For SnBiSbSe4 (R3m), we search for the strain along [0001] under uniaxial stress that gives a transverse strain of 0.6 %, within 0.1 %. Each run uses r2SCAN in VASP. The workflow accepts only -2, -1, +1 and +2 % as settings, so the answer has to come from this list.

Starting at +1 %, we obtain -0.3 %. The current value is too low. Physics tells us that a crystal that is stretched in one direction usually shrinks across it. On that basis we pick -1 % next and get 0.3 %. Fitting a straight line to the last two runs puts the target near -2.0 %. We take -2 %, the closest setting, which yields 0.6 %. This meets the target of 0.6 % within the tolerance, which ends the search after three runs.